Which strain along a shortest lattice vector under uniaxial stress gives AlSe (single layer) the wanted band gap

Finding the strain along a shortest lattice vector under uniaxial stress at which the band gap of AlSe (single layer) is 1.907 eV, within 0.007 eV, took several r2SCAN calculations in GPAW 26.7.0, which I describe below. Runs are possible only at -0.75, 0, +0.75 and +1.5 %, so that is the set of settings to choose from.

The first setting was 0 %, with a result of 1.955 eV. The value was too high. A single run says nothing about the direction, so the second run went to -0.75 %, where the result was 1.985 eV. From a linear estimate based on the last two runs, the target should lie near +1.20 %, so I went to the nearest available setting, +1.5 %, and got 1.889 eV. A linear estimate from the last two runs gives roughly +1.08 %, and since +0.75 % is the nearest available setting, I ran that and obtained 1.923 eV. The search ended without a match. The target of 1.907 eV lies between the results for the neighbouring settings +0.75 % and +1.5 %, but neither comes within the tolerance. +0.75 % is the closer one, giving 1.923 eV. Interpolating linearly between the two, the target would be reached at about +1.10 %.